The mean nearest-neighbour distance of Ti2VCu3 (P3m1) depends on the pressure. Using AM05 in SIESTA 5.4.2, we search for the setting that brings it to 2.5569 Å, within 0.0020 Å. Only the settings 0, 2, 4, 6 and 8 GPa can be used in the calculations.

A first calculation is made at 8 GPa. The result is 2.5453 Å.

It is known that pressure usually brings the atoms closer together. With the present value too low, the search therefore continues with 4 GPa, and the result is 2.5684 Å.

A straight line through the last two runs reaches the target at about 6.0 GPa. The nearest available setting is 6 GPa, which gives 2.5566 Å.

The result falls within the tolerance, and the search stops after three runs.

A complete list of the runs, given in the order in which they were performed, appears in the table below.

| pressure (GPa) | mean nearest-neighbour distance (Å) |
|---|---|
| 8 | 2.5453 |
| 4 | 2.5684 |
| 6 | 2.5566 |